## Determination of the biaxial strain in the (111) plane at which BaSnO3 (cubic perovskite) attains a target maximum zone-centre phonon frequency without LO shift

The biaxial strain in the (111) plane at which the maximum zone-centre phonon frequency without LO shift of BaSnO3 (cubic perovskite) reaches 671.93 cm⁻¹, within 4.00 cm⁻¹, was sought by calculations at the HSE06 level with the unnamed code. Calculations can be performed only at the following settings: -3, -2, -1 and 0 %.

At 0 %, a value of 620.88 cm⁻¹ was obtained in the first run.

A value below the target was obtained in the first run, which used a setting at one end of the range. The search is therefore continued on the one remaining side, with -2 %. The result is 671.15 cm⁻¹. The tolerance is met, and the search is concluded with two runs in total.